Adjusting biaxial strain in the (001) plane to reach a set minimum direct gap for Ba2CaMoO6 (Fm-3m)

This section looks for the biaxial strain in the (001) plane at which the minimum direct gap of Ba2CaMoO6 (Fm-3m) is 3.964 eV, within 0.007 eV. All runs use HSE06@PBE in GPAW. All calculations start from structures relaxed with PBE. Calculations can be carried out only at the following settings: -3, -1.5, 0, +1.5 and +3 %.

The first run, at +3 %, gives 3.864 eV. With the first run at the end of the available range and its result too low, all remaining candidates lie on one side. 0 % is tried next and gives 3.928 eV. From a linear estimate through the last two runs, the target lies near -1.7 %. The run at -1.5 %, the closest available, gives 3.966 eV. The search is complete, since this value is within the tolerance.